Minimum direct gap among crystals that contain germanium

The aim is to find, among 8 crystals that contain germanium, one with a minimum direct gap of 3.67 eV within 0.06 eV. Candidates are calculated one after the other with MS2 in GPAW 26.7.0. For each candidate, the mean nearest-neighbour distance from earlier calculations is given in the table.

| candidate | structure | mean nearest-neighbour distance (Å) |
|---|---|---|
| SiGe | wurtzite | 2.40 |
| ZrMnIrGe | F-43m | 2.67 |
| GeO2 | P3_221 | 1.77 |
| Ge3N4 | Fd-3m | 1.93 |
| SrGeO3 | cubic perovskite | 2.07 |
| NbRhGe | half-Heusler | 2.56 |
| LiAlGe | half-Heusler | 2.59 |
| TiGeO4 | P-4m2 | 1.86 |

For crystals that contain germanium, earlier results indicate that the minimum direct gap is mostly smaller where the mean nearest-neighbour distance is larger. The choice of candidates follows this.

1. Starting with TiGeO4, the result is 2.29 eV.
2. This lies below the target. With its smaller mean nearest-neighbour distance of 1.77 Å, GeO2 is calculated next and gives 3.69 eV.

This meets the target: GeO2, at 3.69 eV.